Goal: among 12 crystals that contain gallium, find one whose formation energy is -1.077 eV/atom within 0.070 eV/atom. Method: MACE-MPA-0 calculations in MACE, one candidate after another.

Earlier calculations give the volume per atom of each candidate, as listed below.

| candidate | structure | volume per atom (Å³) |
|---|---|---|
| Ga2AsP | R3m | 22.205 |
| Ga3InCu4O8 | P-3m1 | 12.236 |
| GaInBi2S6 | P-6m2 | 25.235 |
| ScGaN2 | Pna2_1 | 13.043 |
| Sc5GaN6 | P-6m2 | 13.101 |
| Al2Ga2Pd7 | P-6m2 | 15.920 |
| Ga7AsP6 | Imm2 | 21.248 |
| GdGa2InO6 | Cm | 12.998 |
| Ba6AlGaO10 | I-42m | 17.913 |
| GaIn2Cu3O6 | P-3m1 | 13.404 |
| LiGaPdCl6 | P-31c | 21.146 |
| Al2GaSb3 | Cc | 29.875 |

To decide which candidate to try, we use what is known about crystals that contain gallium. Earlier results show that those with a larger volume per atom mostly have a higher formation energy. First, Ga2AsP is calculated. The result is a formation energy of -0.386 eV/atom. The result is above the target. The next choice is a crystal with a smaller volume per atom: Ba6AlGaO10, at 17.913 Å³. It gives -2.562 eV/atom. From the last two results, a straight line points to a volume per atom near 20.842 Å³. LiGaPdCl6 is nearest among those left, with 21.146 Å³, and gives -1.034 eV/atom. This matches the target of -1.077 eV/atom within the tolerance, so this crystal is the one we are looking for.